The volume per atom at which CaS (rock salt) attains a band gap of 2.48 eV, within 0.01 eV, is sought through calculations with BLYP in VASP 6.6.1. The computed data cover only the settings 23.445, 24.2, 24.684 and 25.167 Å³.

A first calculation at 25.167 Å³ yields 2.60 eV. With the first run at the end of the range already too high, the remaining candidates lie on one side. Of these, 24.2 Å³ comes next and gives 2.54 eV. A straight line through the last two runs reaches the target at about 23.23 Å³, and the nearest available setting, 23.445 Å³, gives 2.48 eV. The target of 2.48 eV is thus met within the tolerance.